Calculations with PET-OMat-S in UPET 0.3.1 were made for one candidate after another, to find among 13 crystals of three elements one with an elastic constant C11 of 196 GPa within 20 GPa.

Values of the volume per atom, taken from earlier calculations, were available for all candidates and are listed below.

```
candidate	structure	volume per atom (Å³)
Cr2CdS4	spinel	19.612
GaCuSn	I4mm	18.898
ZrRu3C	Pm-3m	13.687
VCr4N5	R-3m	8.785
Co3PdSi4	R3	11.693
AlFe5Si4	P4/mmm	10.688
TiWSi2	R-3m	16.113
VWB4	P-6m2	8.821
Co2Ni3Si10	R-3m	13.011
InCu2Sb	P4/mmm	18.610
Ge5SnN8	I-4	12.291
GaBN2	P3m1	8.806
K5Cd2As3	I4/mmm	31.488
```

For crystals of three elements, earlier results showed that the elastic constant C11 was mostly lower where the volume per atom was larger. The search made use of this.

1. AlFe5Si4 was calculated first and gave 414 GPa.
2. The result exceeded the target, and GaCuSn, whose volume per atom was 18.898 Å³, was chosen for its larger volume per atom. It gave 76 GPa.
3. Following a straight line through the two latest results, the target lay at a volume per atom of about 15.983 Å³. TiWSi2, at 16.113 Å³, was the nearest of those left and gave 200 GPa.

This crystal met the tolerance, and the search stopped after three runs.